**GaN (zinc blende): adjusting strain along [111] under uniaxial stress to reach a set volume per atom**

Goal: a volume per atom of 11.606 Å³ (within 0.008 Å³) for GaN (zinc blende), reached by changing the strain along [111] under uniaxial stress. Calculations were done with LDA in GPAW. Runs were only possible at 0, +0.75, +1.5 and +2.25 %.

The search began at 0 %. The result was 11.505 Å³. Because stretching a crystal usually gives it more volume and the last result was too low, the next setting followed directly: +0.75 %. Its run gave 11.555 Å³. A linear estimate from the last two runs gave about +1.52 %. At +1.5 %, the nearest available setting, the result was 11.605 Å³. This was within the tolerance, so the search ended after three runs.